The task was to find, among 10 zinc vacancies, one whose defect formation energy was 3.422 eV within 0.200 eV. Candidates were calculated one at a time with SevenNet-l3i5+D3(BJ) in SevenNet 0.13.0. The outward shift of the neighbours of each candidate was known from earlier calculations:

| candidate | crystal structure | defect | mean outward shift of neighbours (Å) |
|---|---|---|---|
| Zn3HgS4 | P-4m2 | Zn vacancy (site 1 of 2), +1.2% biaxial strain in the (001) plane, cell of 31 atoms | -0.178 |
| Mg3ZnS3O | Amm2 | Zn vacancy, cell of 31 atoms | -0.022 |
| MgZn6Te2Se5 | R3m | Zn vacancy (site 2 of 6), cell of 41 atoms | -0.325 |
| Zn2Al3GaO8 | R-3m | Zn vacancy, cell of 27 atoms | 0.073 |
| ZnO | zinc blende | Zn vacancy, cell of 31 atoms | 0.150 |
| Zn2TeSe | R3m | Zn vacancy (next to 1 Se and 3 Te), cell of 27 atoms | -0.313 |
| ZnIn2S4 | R3m | Zn vacancy, cell of 27 atoms | -0.108 |
| ZnSiN2 | P3m1 | Zn vacancy, cell of 35 atoms | -0.061 |
| MgZn4O5 | Cm | Zn vacancy (site 3 of 4), cell of 29 atoms | 0.176 |
| MgZnO2 | P-4m2 | Zn vacancy, cell of 31 atoms | 0.194 |

In earlier results for zinc vacancies, the defect formation energy was mostly higher when the outward shift of the neighbours was larger. The candidates were chosen with this in mind.

The search began with the Zn vacancy in Zn2TeSe, at 1.573 eV.

The result was below the target, so the Zn vacancy in ZnIn2S4 came next, at a larger outward shift of the neighbours of -0.108 Å. It gave 4.021 eV.

From a straight line through the two latest results, the target lay near an outward shift of the neighbours of -0.158 Å. We took the Zn vacancy in Zn3HgS4, at -0.178 Å, and obtained 3.282 eV.

This was the crystal being looked for, and the search ended there.